# Finding the biaxial strain in the (0001) plane at which Mo2SeS3 (P3m1) reaches a target volume per atom

Calculations with PBE+D3(BJ) in VASP are used to find the biaxial strain in the (0001) plane that brings the volume per atom of Mo2SeS3 (P3m1) to 18.314 Å³, within 0.090 Å³. Calculations can be done at -3, -1.5, 0, +1.5 and +3 % and at no other setting.

Starting at 0 %, the result is 17.842 Å³.

It is known that stretching a crystal usually gives it more volume. With the current value too low, the search continues at +3 %, which yields 18.732 Å³.

The last two runs, joined by a straight line, point to about +1.6 %. At +1.5 %, the nearest setting available, the result is 18.282 Å³.

This is within the tolerance, and the search ends.